# Identification of a crystal with a prescribed density among crystals that contain strontium

Which of 8 crystals that contain strontium has a density of 5.3 g/cm³, within 0.1 g/cm³, is examined here with PET-MAD-S 1.6 in UPET 0.3.1, the density being calculated for one candidate at a time. The mean atomic mass is already known for each candidate and is listed in the following table.

| candidate | structure | mean atomic mass (u) |
|---|---|---|
| SrPd2 | cubic Laves | 100 |
| Sr2ZnWO6 | I4/m | 52 |
| Ba2SrTeO6 | R-3 | 59 |
| Sr2Bi2BrClO4 | Amm2 | 77 |
| Sr2Ag2BiAs | P-6m2 | 112 |
| SrZrO3 | cubic perovskite | 45 |
| SrPdO2 | P4/mmm | 57 |
| SrAlGeH | P3m1 | 47 |

The choice of candidates was guided by earlier results for crystals that contain strontium, according to which those with a higher mean atomic mass mostly show a higher density. For Sr2ZnWO6, the first crystal calculated, the density comes out as 6.9 g/cm³. The value is too high, and SrZrO3, having a lower mean atomic mass of 45 u, is therefore examined. It gives 5.3 g/cm³. This crystal is therefore the one that was sought, and the search was concluded after two runs.